To find a crystal among 11 films with (100) faces with a minimum direct gap of 3.0 eV, within 0.1 eV, the candidates were calculated one by one with HSE06, using the unnamed code.

Values of the mean nearest-neighbour distance for all candidates came from earlier calculations and are shown below.

```
candidate          crystal structure    film  mean nearest-neighbour distance (Å)
BiVO4(100)                  I4_1/amd   7.3 Å                                 1.78
GeSn4Te5(100)                     I4   4.9 Å                                 2.82
TeO2(100)                   P4_12_12   7.3 Å                                 1.86
Cu2SiS3(100)                  Cmc2_1  16.2 Å                                 2.17
LaBiTeO2(100)                   I4mm   8.1 Å                                 2.37
AlAgHg2S4(100)                 I-42m   8.6 Å                                 2.32
Ag2SiSe3(100)                 Cmc2_1  12.0 Å                                 2.37
Ga2O3(100)                      Pbcn   3.7 Å                                 1.89
ScZrTaO6(100)                 P4_2nm   4.8 Å                                 1.91
Sr2ZnCu2S2O2(100)             I4/mmm   4.0 Å                                 2.21
MgZn2Hg2Te5(100)               I-4m2   8.9 Å                                 2.69
```

Among films with (100) faces, earlier results had shown that a larger mean nearest-neighbour distance was mostly accompanied by a smaller minimum direct gap. I used this to choose the next candidate.

The search began with Ag2SiSe3(100), which gave 2.2 eV. As the result lay below the target, Cu2SiS3(100) was taken next for its smaller mean nearest-neighbour distance of 2.17 Å, and it gave 3.0 eV. With this result the crystal being looked for had been found, after two runs.